### Finding the thickness of a film with (110) faces that gives AlCoNi (half-Heusler) a chosen net spin moment per atom

Calculations with PBE in GPAW seek the thickness of a film with (110) faces at which the net spin moment per atom of AlCoNi (half-Heusler) equals 0.53 μB, within 0.01 μB. Calculations are available only at 3.9, 5.8, 7.8 and 9.7 Å.

The first run is made at 3.9 Å. The result is 0.60 μB. A result that is too high at an extreme setting leaves settings on one side only. The search therefore continued with 7.8 Å. This run gave 0.48 μB. Since the target lies between the values at 3.9 Å and 7.8 Å, the next setting is 5.8 Å. It yields 0.53 μB. This is within the tolerance, and the search ended.

A full list of the runs follows. The table keeps the order in which they were made.

```
thickness (Å),net moment per atom (μB)
3.9,0.60
7.8,0.48
5.8,0.53
```